Among 16 crystals of space group Cmmm, the one with a formation energy of -2.7285 eV/atom, within 0.1000 eV/atom, is sought. The formation energy is calculated with r2SCAN in VASP 6.6.1 for one candidate at a time.

For each candidate, the volume per atom obtained in earlier calculations is shown below.

```
candidate,volume per atom (Å³)
Bi4TeSeO4,19.57
Al4NiPt2Rh,13.44
TiNb7N8,10.59
ZrNb3O8,10.44
InAu3BiSb,23.93
TiNbGe2,16.40
Sr3ZrHf2O9,13.99
Al6CuPt3Ir2,13.85
WMoSi2Ge2,14.22
Mo5B6,9.88
TaNb,18.08
NaLiTa2O6,11.64
TiNbO4,11.13
TiW7,15.98
Zr2HfPb3O9,14.29
Ca3ZnO4,12.82
```

For crystals of space group Cmmm, it is known from earlier results that a larger volume per atom is mostly accompanied by a higher formation energy. This trend is used to select the next candidate.

The calculation of TiNbO4 is carried out first and gives -3.0906 eV/atom.

This result is below the target, so a crystal with a larger volume per atom is taken next: NaLiTa2O6, whose volume per atom is 11.64 Å³. It gives -2.8929 eV/atom.

A larger volume per atom is sought in the next candidate because the last result lies below the target. This leads to Ca3ZnO4, with 12.82 Å³, which gives -2.7624 eV/atom.

The target is thereby met within the tolerance, and this crystal is taken as the one looked for.